# A target minimum direct gap among crystals with the wurtzite structure

Among 10 crystals with the wurtzite structure, I searched for one whose minimum direct gap is 2.7 eV to within 0.3 eV. Each candidate was calculated separately with HSE06 in PySCF. Before these calculations, I relaxed all structures with PBE. Known mean atomic mass of the candidates:

| candidate | mean atomic mass (u) |
|---|---|
| AlAs | 51 |
| AlP | 29 |
| GaN | 42 |
| ZnTe | 96 |
| GaAs | 72 |
| BN | 12 |
| SiSn | 73 |
| SiC | 20 |
| CdS | 72 |
| LiCl | 21 |

To choose among the candidates, I rely on earlier results for crystals with the wurtzite structure, which show that those with a higher mean atomic mass mostly have a smaller minimum direct gap.

My first calculation was for LiCl. It gave 7.1 eV. The result is above the target. Next came GaAs, with a higher mean atomic mass of 72 u, which gave 0.8 eV. By a linear estimate from the last two results, the target corresponds to a mean atomic mass near 57 u. The closest candidate left is AlAs, at 51 u. It gave 2.4 eV. With this result inside the tolerance, I have found the crystal, after three runs.